It is to be determined at which biaxial strain in the (001) plane the strain normal to the plane of Ge3Sn2Te3Se2 (Cm) is -1.37 %, with a tolerance of 0.30 %. PET-OMAD-S calculations in UPET are used for this. The choice of setting is confined to -3, -1.5, +1.5 and +3 %, as runs cannot be performed anywhere else.

A first run was made at +1.5 %, giving -0.63 %. It is known that a crystal that is stretched in a plane usually gets thinner across it. As the current value is too high, +3 % is chosen for the next run, and a value of -1.26 % is obtained. As the target is reached within the tolerance, the search is stopped. Two runs were made in all.